Search over biaxial strain in the (001) plane for a prescribed mean nearest-neighbour distance of LiInTeSe (I2_12_12_1)

Objective: find the biaxial strain in the (001) plane at which the mean nearest-neighbour distance of LiInTeSe (I2_12_12_1) reaches 2.645 Å within 0.001 Å. Each run is a PBE calculation in VASP. Runs are available only at the following settings: -0.75, 0, +0.75 and +1.5 %.

The first run is made at 0 % and gives 2.653 Å. As stretching a crystal usually moves its atoms apart, a value that is too high indicates on which side to continue. The next run uses -0.75 % and yields 2.645 Å. The result agrees with the target of 2.645 Å within the tolerance. The search is complete after two runs.